## Searching among crystals of space group P4mm for a crystal with a target formation energy

Target: a formation energy of -2.105 eV/atom, within 0.100 eV/atom, among 13 crystals of space group P4mm. Method: LDA in CP2K, one candidate per run. The table below summarises the volume per atom for each candidate, taken from earlier calculations.

\begin{tabular}{lr}
\hline
candidate & volume per atom (Å³) \\
\hline
Ga2BiSb & 24.95 \\
CuSbI2F2 & 21.69 \\
MgGeO3 & 10.86 \\
AlIn4Sb4P & 25.93 \\
Rb2Ca2SbAs & 35.36 \\
ZrTiGe2O6 & 12.45 \\
ScInPI & 28.59 \\
Zn2HgSbP & 22.25 \\
In2SbP & 24.36 \\
CuPbO2 & 14.28 \\
PbZrO3 & 14.02 \\
InCuO2 & 11.50 \\
CdCu3S4 & 18.26 \\
\hline
\end{tabular}

Among crystals of space group P4mm, a larger volume per atom has mostly gone together with a higher formation energy in earlier results. The search uses this as a guide.

Starting with Zn2HgSbP, the calculated formation energy is 0.148 eV/atom. Since the value is too high, the next crystal should have a smaller volume per atom. The choice is InCuO2, at 11.50 Å³, and it yields -0.908 eV/atom. The result lies above the target, which points to a smaller volume per atom. The next candidate is MgGeO3, with 10.86 Å³, and it gives -2.103 eV/atom. That is within the tolerance, so this is the crystal the search was meant to find.